A screen of crystals with the rock-salt structure that contain nitrogen for a chosen shear modulus

We search 8 crystals with the rock-salt structure that contain nitrogen for one with a shear modulus of 97.4 GPa, within 3.0 GPa, computing candidates one by one with PBE in GPAW.

For each candidate, the formation energy from earlier calculations is as follows.

```
candidate,formation energy (eV/atom)
TiN,-1.6962
CrN,-0.3296
VN,-0.9286
YN,-1.7190
InN,0.3260
AlN,-1.1807
ScN,-1.9170
TaN,-0.8331
```

Guiding the search is a trend seen earlier in crystals with the rock-salt structure that contain nitrogen, whose members with a higher formation energy mostly show a lower shear modulus. First up is YN: 122.0 GPa. Above target, so we choose a higher formation energy. AlN (-1.1807 eV/atom) gives 216.1 GPa. The rule of thumb fails for AlN, whose result moved away from the target. Formation energy is not everything, so we keep going. With the result too high, we turn to InN, which has a higher formation energy (0.3260 eV/atom). Result: 95.9 GPa. That matches the target of 97.4 GPa, and the search among crystals stops here.